## Matching a target bulk modulus among crystals that contain tin

Which of 10 crystals that contain tin has a bulk modulus of 41.22 GPa, within 6.00 GPa? The bulk modulus is calculated with PBE in Quantum ESPRESSO, one candidate at a time. For every candidate, earlier calculations provide the mean nearest-neighbour distance, listed below.

| candidate | mean nearest-neighbour distance (Å) |
|---|---|
| Mg4SiSnO8 (F-43m) | 1.8878 |
| Si10GeSn (Cm) | 2.3870 |
| BaTiSnPbO6 (Imm2) | 2.0630 |
| SiGe2SnO8 (Pmmm) | 1.8915 |
| SnO2 (Fd-3m) | 1.9335 |
| SiSn (zinc blende) | 2.6286 |
| SnSb (rock salt) | 3.0902 |
| V4Co4Si3Sn (P-43m) | 2.3621 |
| SiSn7 (P-43m) | 2.7506 |
| Si5SnC6 (P31m) | 1.9147 |

Among crystals that contain tin, a larger mean nearest-neighbour distance has mostly gone with a lower bulk modulus in earlier results. That is used here to pick candidates.

Candidate one is Si10GeSn, and it gives 79.42 GPa.

Too high, so the next pick has a larger mean nearest-neighbour distance. That is SiSn, at 2.6286 Å, and it comes out at 57.37 GPa.

By a straight line through the two latest points, the target corresponds to a mean nearest-neighbour distance of about 2.8056 Å. We pick SiSn7, at 2.7506 Å, and get 39.99 GPa.

That is a match, which ends the search after three runs.